Dependence of the band gap of SrTiSnPbO6 (I-4) on biaxial strain in the (100) plane

Calculations with PBE in CP2K 2026.2 were used to find the biaxial strain in the (100) plane at which SrTiSnPbO6 (I-4) has a band gap of 2.68 eV, within 0.01 eV. Structural relaxation was carried out earlier with a separate method, LDA. Only the settings -1.5, -0.75, 0, +0.75 and +1.5 % can be computed.

The starting point was 0 %, which gave 2.75 eV. The value was too high, but one run cannot show the direction. We therefore ran a second calculation at +1.5 % and obtained 2.61 eV. The last two runs define a straight line that meets the target at roughly +0.75 %. The nearest setting we could use was +0.75 %, and it gave 2.68 eV. This lies within the tolerance of the target value. No further runs are needed.